A target density of states near the Fermi level among crystals that contain vanadium

To find which of 12 crystals that contain vanadium reaches a density of states near the Fermi level of 0.36 states/eV per atom within 0.05 states/eV per atom, calculations with PBE in GPAW 26.7.0 are made candidate by candidate.

The mean nearest-neighbour distance of each candidate is known from earlier calculations and is listed below.

```
candidate         structure  mean nearest-neighbour distance (Å)
SrVO3      cubic perovskite                               2.0965
V4ZnPbC2              P-6m2                               2.2486
NbVC2                P4/mmm                               2.1648
BaV2PbSe6             P-6m2                               2.7029
TaVC2                  R-3m                               2.1539
NbV               CsCl type                               2.7426
NbVSiC                  R3m                               2.2268
VHI                P6_3/mmc                               2.1142
V2AlC              P6_3/mmc                               2.2027
VAs               NiAs type                               2.5072
Ti3VSi4                  Pm                               2.4707
V2Co           antifluorite                               2.4075
```

Since earlier results for crystals that contain vanadium show a larger mean nearest-neighbour distance mostly going with a higher density of states near the Fermi level, the candidates are chosen accordingly. Calculated first, NbVSiC gives 0.92 states/eV per atom. Since the result is too high, the next candidate has a smaller mean nearest-neighbour distance. This is SrVO3, at 2.0965 Å, and it gives 0.34 states/eV per atom. The crystal thus meets the target within the tolerance, and the search ended.